This search covers 12 crystals that contain aluminium. It looks for a mean nearest-neighbour distance of 2.8364 Å, within 0.0300 Å. Each run is a PBEsol calculation in VASP for a single candidate. For each candidate, the mean atomic mass is already known. It is given below.

| candidate | mean atomic mass (u) |
|---|---|
| ZnAlIn (P4mm) | 69.06 |
| AlCu2BS4 (I-4) | 36.64 |
| Al2GaAs2P (P1) | 50.75 |
| Sc2Zr2Al3 (P6/mmm) | 50.47 |
| CaZrAl2O6 (R32) | 28.13 |
| Zr4AlGe (P-6m2) | 77.42 |
| AlCu2Ag (P3m1) | 65.49 |
| Ti3Al2Mo (P-3m1) | 48.92 |
| AlGa2SbP4 (P-4m2) | 51.51 |
| AlCu3 (Pm-3n) | 54.41 |
| ZrAl6W (C2/m) | 54.62 |
| Al4In4Bi4AsP3 (Imm2) | 98.19 |

Guide for the search: earlier results for crystals that contain aluminium. In these, the mean nearest-neighbour distance is mostly larger where the mean atomic mass is higher.

The first calculation is for ZrAl6W. The result is 2.6988 Å. The result falls short. The search moves to a higher mean atomic mass. The candidate is AlCu2Ag, at 65.49 u. The result is 2.5197 Å. Against expectation, AlCu2Ag moved the result away from the target. The mean atomic mass does not explain everything. Since the value is too low, Zr4AlGe follows. Its mean atomic mass of 77.42 u is higher. The calculation gives 2.8166 Å. The condition is fulfilled by this crystal. No further candidates are examined.